Which of 12 crystals that contain lanthanum has a volume per atom of 21.3 Å³, within 0.9 Å³? We calculate the volume per atom for one candidate at a time, with PBE in VASP 6.6.1.

Here are the candidates with their known mean atomic mass:

| candidate | structure | mean atomic mass (u) |
|---|---|---|
| La2Zn5Si | Cmcm | 79 |
| La3In | Cu3Au type | 133 |
| La3RuN4 | P4mm | 72 |
| KLaZrNbO6 | F-43m | 46 |
| CaLa2Cd3 | R-3m | 109 |
| LaS | CsCl type | 85 |
| LaBe2 | I4_1/amd | 52 |
| LaSb | rock salt | 130 |
| LaRuAsO | P4/nmm | 83 |
| La3N2 | Cmmm | 89 |
| La3O2 | R-3m | 90 |
| LaH3 | Fm-3m | 35 |

We can use a trend from earlier results: in crystals that contain lanthanum, a higher mean atomic mass usually comes with a larger volume per atom.

Starting with KLaZrNbO6, we get a volume per atom of 13.8 Å³.

Too low. We pick a crystal with a higher mean atomic mass, La3RuN4 (72 u), and get 21.8 Å³.

That is close enough to the target of 21.3 Å³, so this crystal is the answer.